The volume per atom of crystals that contain sulfur: selecting a candidate with a desired value

Which of 12 crystals that contain sulfur has a volume per atom of 20.260 Å³, to within 0.500 Å³? To answer this, the volume per atom is calculated with PBEsol in VASP 6.6.1 for one candidate at a time.

The following table lists the candidates together with their known mean atomic mass.

```
candidate           mean atomic mass (u)
MgBe3HgS5 (R3m)                    41.22
SiS2 (Pa-3)                        30.74
GaInS3 (C2/m)                      56.14
Cs4SnTeS3 (Cc)                     97.13
Cd4As2S (P3m1)                     90.22
Mg6Te2SeS3 (Pmm2)                  48.02
Mg2Zn2Te3S (Pm)                    74.28
CsRbSCl6 (F-43m)                   51.46
Cd5Te3SeS (Pm)                    105.59
Mg2ZnCdSeS3 (Amm2)                 50.19
Be3Te2S (Cc)                       52.38
Mg4Te2SeS (P3m1)                   57.93
```

Previous results for crystals that contain sulfur indicate that the volume per atom is mostly larger where the mean atomic mass is higher. This relation informs the selection.

The first calculation, for Cd4As2S, gives a volume per atom of 28.606 Å³. This result is too high, so a crystal with a lower mean atomic mass is taken next: Mg4Te2SeS, with a mean atomic mass of 57.93 u. It gives 28.555 Å³. To lower the result, the search moves to a lower mean atomic mass, selecting SiS2 (30.74 u). The value obtained is 15.358 Å³. The last two results, joined by a straight line, point to a mean atomic mass of about 40.84 u. This is best matched among the remaining candidates by MgBe3HgS5 (41.22 u), for which the value is 17.716 Å³. On a linear estimate, the target should be met at a mean atomic mass near 52.53 u. Be3Te2S, with a mean atomic mass of 52.38 u, is the nearest of the remaining crystals and gives 19.163 Å³. Drawing a straight line through the two most recent results, the target corresponds to a mean atomic mass of approximately 60.84 u. The closest remaining candidate is GaInS3, at 56.14 u, which gives 21.002 Å³. The search concluded without a result after six runs. Taken together with the guiding criterion, the computed values indicate a mean atomic mass between 52.38 u and 56.14 u for the sought crystal, but no untried candidate lies within that range. Of the crystals studied, GaInS3 came nearest, with 21.002 Å³.